# Finding the biaxial strain in its plane that gives ZrPtSe2S2 (single layer) a chosen film height

This section describes a search: at which biaxial strain in its plane does the film height of ZrPtSe2S2 (single layer) come to 2.984 Å, within 0.007 Å? The calculations were done with SevenNet-0, using SevenNet. For this question the available settings are 0, +0.8, +1.6 and +3.2 %. Intermediate values cannot be run.

At 0 %, the first calculation gives 3.054 Å.

Because the first run already sat at the end of the range and came out too high, every remaining setting lies on one side of it. We therefore continued with +1.6 % and obtained 2.981 Å.

This meets the target of 2.984 Å within the tolerance, so no further runs are needed.